Which of the crystals of space group R3 has the wanted longitudinal speed of sound

This search goes through 10 crystals of space group R3 to find a longitudinal speed of sound of 5.965 km/s, within 0.100 km/s. We calculate the longitudinal speed of sound with MACE-MPA-0 in MACE 0.3.16 for one crystal at a time. For every candidate, we already know the mean atomic mass, listed here:

| candidate | mean atomic mass (u) |
|---|---|
| CsNiP3O9 | 30.61 |
| Ru8Si7Ge | 67.36 |
| Al2GeSnO6 | 34.13 |
| Zr4Te3SO4 | 70.31 |
| ScRuBi2O6 | 66.00 |
| LuY2ScO6 | 49.37 |
| Sc2AlInO6 | 32.77 |
| MgBe4Au3 | 81.41 |
| Li2TiWO6 | 34.16 |
| Co4SiGe3 | 60.21 |

Earlier results for crystals of space group R3 guide the search. In these crystals, the longitudinal speed of sound is mostly lower when the mean atomic mass is higher. The first candidate, Zr4Te3SO4, gives 4.931 km/s. A lower mean atomic mass should raise the value, so we try Co4SiGe3 (60.21 u) and find 6.005 km/s. This value meets the target of 5.965 km/s, so the search has found its crystal.